### Locating a target electron affinity among sheets that contain bromine

To find a crystal among 10 sheets that contain bromine whose electron affinity is 4.13 eV, within 0.05 eV, we run HSE06 calculations in VASP for one candidate at a time. All structures were first relaxed with PBEsol and then used as they were. The following table gives the band gap of the candidates, as found in earlier calculations.

```
candidate	band gap (eV)
CdBr2	4.644
CdNi2Br6	3.515
NiBr2	3.324
BiBrO	3.395
CrBrO	2.989
Ge2BrN	1.260
Sn2BrN	0.817
Pb2BrN	1.541
LiBr	6.537
LiSbBr4	2.758
```

Earlier results for sheets that contain bromine show that those with a larger band gap mostly have a smaller electron affinity. This guides the choice of the next candidate.

The search opens with Pb2BrN, whose electron affinity is 4.58 eV. Since the result is too high, we move to LiSbBr4, whose band gap of 2.758 eV is larger. Its result is 4.33 eV. The last two results, taken along a straight line, point to a band gap of about 3.732 eV. Among those left, CdNi2Br6 with 3.515 eV is nearest, and it gives 3.89 eV. A straight line through the last two results puts the target at a band gap of about 3.102 eV. Of the remaining candidates, CrBrO comes nearest with 2.989 eV, and it gives 3.96 eV. Here the search comes to an end without success. According to the guiding rule and the values computed so far, the wanted crystal should have a band gap from 2.758 eV to 2.989 eV, but no untried candidate lies in that range. The nearest result was that of CrBrO, 3.96 eV.